The aim is to find the share of Sb replaced by Bi for which Sb2Se3 (single layer) has a band gap of 0.973 eV, with a tolerance of 0.020 eV. Each run is a calculation with HSE06 in VASP 6.6.1. Before these calculations, all structures had been relaxed with PBEsol. Calculations are available only at the following settings: 0, 16.7, 66.7, 83.3 and 100 %.

The first run, at 100 %, gives 1.493 eV. With the first run at the edge of the range and its value too high, there is just one direction left. We continue with 83.3 % and obtain 1.321 eV. A straight line through the two latest points meets the target at roughly 50 %, so the next run is at the nearest available setting, 66.7 %. It yields 1.186 eV. Drawing a straight line through the last two results, we expect the target at about 41 %. The run at 16.7 %, the nearest setting we can use, gives 1.017 eV. From a linear estimate based on the last two runs, the target should lie at about 4 %. Running at 0 %, the closest available setting, gives 0.965 eV. Since this is within the tolerance, the search is complete.